We search 15 crystals that contain platinum for a Debye temperature of 295.3 K, within 6.0 K, running SevenNet-l3i5 in SevenNet for one candidate at a time. The table below gives the known mean atomic mass of every candidate.

\begin{tabular}{lrr}
\hline
candidate & structure & mean atomic mass (u) \\
\hline
CoNiPt2 & Pmmm & 126.9 \\
Al3CuPt & P-3m1 & 67.9 \\
Co3Pt & Cu3Au type & 93.0 \\
Pd2Pt2SiGe & Pmmm & 117.3 \\
AlCuAgPt & Pmmm & 98.4 \\
TiPt3 & Cu3Au type & 158.3 \\
Al3NiPtRu & P4mm & 72.6 \\
Ti2CoCu2Pt2Ru & Pmmm & 96.6 \\
Y4Ni3PtSb4 & P-43m & 101.2 \\
Y4NiPt3Sb4 & P-43m & 123.9 \\
NiPt4WMoSi5 & Pm & 104.9 \\
Ni3PtSi3Ge & Pm & 66.0 \\
AuPt & P4/mmm & 196.0 \\
Pt4Si3Ge5 & P-43m & 102.3 \\
AlAgPtIr & P4mm & 130.5 \\
\hline
\end{tabular}

Among crystals that contain platinum, a higher mean atomic mass has mostly gone with a lower Debye temperature in earlier results, and this guides which candidate we try.

The calculation for TiPt3, our first candidate, gives a Debye temperature of 277.4 K.

That's too low, so next is a crystal with a lower mean atomic mass: AlAgPtIr, at 130.5 u. It gives 237.1 K.

AlAgPtIr does not follow the rule of thumb: its result lies further from the target. Other things besides the mean atomic mass matter, and the search continues. Because the result is too low, Y4Ni3PtSb4 is calculated next. Its mean atomic mass of 101.2 u is lower, and it yields 254.2 K.

Because the result is too low, Al3NiPtRu is calculated next. Its mean atomic mass of 72.6 u is lower, and it yields 298.4 K.

This crystal meets the target, and the search ends after four runs.